## Search over pressure for a chosen density in Pt (fcc)

This section records a search for the pressure that brings the density of Pt (fcc) to 21.304 g/cm³, with a tolerance of 0.020 g/cm³. All runs use r2SCAN in the unnamed code. Calculations are available only at the following settings: 0, 1.5, 3 and 6 GPa.

Starting at 0 GPa, the result is 21.188 g/cm³.

The next run uses 1.5 GPa and gives 21.304 g/cm³. This choice follows from the value so far being too low, since pressure raises the density. This is within the tolerance, and the search ends after two runs.